Finding the right share of Ni replaced by Pt for a chosen volume per atom in Ni (fcc)

We look for the share of Ni replaced by Pt that gives Ni (fcc) a volume per atom of 10.9 Å³, within 0.3 Å³. Each run is a PBEsol calculation in VASP. Runs were possible at a fixed set of settings only. These were 0, 25, 50, 75 and 100 %.

At 75 %, the calculation gives 14.0 Å³. That is too high. One run does not show which way to go, so we try 100 %. It gives 15.0 Å³. Wrong direction. We switch to 50 % and get 12.8 Å³. A linear estimate from the last two results points to about 7 %. We run the closest setting, 0 %, and get 10.4 Å³. Since 0 % and 50 % fall on either side of the target, 25 % comes next. It yields 11.7 Å³. Between 0 % and 25 % there are no other settings to try. Their results fall on either side of 10.9 Å³, but neither is close enough. The nearer one is 0 %, which gives 10.4 Å³. A straight line between the two results crosses the target at about 10 %.

All of these runs are collected in the table below. They appear in the order they were made.

\begin{tabular}{lr}
\hline
share replaced (\%) & volume per atom (Å³) \\
\hline
75 & 14.0 \\
100 & 15.0 \\
50 & 12.8 \\
0 & 10.4 \\
25 & 11.7 \\
\hline
\end{tabular}